Search over strain along [001] under uniaxial stress for NaH (rock salt): the volume per atom should come to 13.762 Å³ within 0.020 Å³. Calculations: PBEsol, VASP. The available settings are -2.4, -1.2, 0, +1.2 and +2.4 %, and no runs can be made at other values.

Starting at +1.2 %, the result is 13.853 Å³. So far the result is too high. Because stretching a crystal usually gives it more volume, the search moves to 0 %. The result there is 13.754 Å³. That is near enough to 13.762 Å³, so the search ends after two runs. Between the runs, an interpolation puts exactly 13.762 Å³ at about +0.10 %.